Here is the question. At which pressure does the mean nearest-neighbour distance of GaInN2 (R-3m) reach 2.175 Å, within 0.003 Å? We answer it with PBEsol calculations in the unnamed code. The catch is that runs exist for 0, 4, 8 and 16 GPa and for nothing in between.

First try: 0 GPa. That gives 2.188 Å.
Right now we are too high. From physics, pressure usually brings the atoms closer together. So the next run should use 8 GPa. That run gives 2.161 Å.
A linear estimate from the last two points puts the target near 3.9 GPa. We run at 4 GPa, the closest available setting. That gives 2.174 Å.
This meets the target 2.175 Å within the tolerance. No more runs are needed.